Using VASP 6.6.1 at the PBE level, we searched for the thickness of a film with (100) faces giving WO3 (P4/ncc) a minimum direct gap of 1.850 eV, within 0.080 eV. Calculations can only be run at the following settings: 5.3, 8, 10.7 and 13.4 Å.

Starting at 13.4 Å, we obtain 1.064 eV.

The opening run used the end setting and fell short. Only one side of the range is left to try, so the next run uses 10.7 Å, giving 1.435 eV.

Right direction, not far enough: the run at 8 Å yields 1.874 eV.

This is close enough to 1.850 eV, and the search ends after three runs.